This search varies the pressure for Sb (R-3m). The target is a density of 6.86 g/cm³, give or take 0.07 g/cm³. The calculations use PBEsol in the unnamed plane-wave code. We can run at -2, -1, 0, 3, 7, 15, 30, 50, 75 and 100 GPa. No other settings are possible.

We start at 0 GPa. The result is 7.17 g/cm³. The value so far is too high. We know that pressure raises the density. This points to −2 GPa as the next setting. It gives 6.86 g/cm³. The tolerance is met, so the search ends. It took two runs in total.